Of 11 crystals that contain oxygen, one was sought with a density of 3.236 g/cm³, within 0.200 g/cm³. The density was calculated candidate by candidate, using PBE in VASP.

The table gives the known mean atomic mass of every candidate.

```
candidate	structure	mean atomic mass (u)
KLaCrO4	I4mm	42
SrNdTaZnO6	F-43m	57
Ti3SnO8	R-3	33
LaYO3	Cm	55
BaO2	I4/mmm	56
Ir2RuWO8	Cmmm	66
CaMg4PbS6O24	P-3	26
Cs2AsPH4O8	Pm	31
MgTi2MnO6	R3	27
CaNi2O4	I4_1/a	32
Cd2Sb2O7	Fd-3m	53
```

Previous results for crystals that contain oxygen had shown that the density was mostly higher where the mean atomic mass was higher. This was used to pick candidates.

First candidate: MgTi2MnO6. Its density came out as 4.197 g/cm³. Result too high. Moved to a lower mean atomic mass with CaMg4PbS6O24 (26 u): 3.185 g/cm³. The value fell within the tolerance, so the search ended with this crystal.